This search looks for the uniaxial strain along z that brings the band gap of TiO2 (anatase) to 2.19 eV (tolerance 0.01 eV). Calculations use PBEsol in the unnamed code. The available settings are limited to 0, +0.6, +1.2, +1.8, +2.4 and +3 %, and the answer must be sought among these.

Run 1 at 0 % gives 2.11 eV. First run was at the edge of the available settings, and the value fell short. That leaves only settings on one side to try. Running +1.8 % next: 2.16 eV. The linear estimate says about +2.88 %. We ran the nearest available setting, +3 %, and got 2.19 eV. Good enough. At +3 % the result is 2.19 eV, so we stop here after three runs.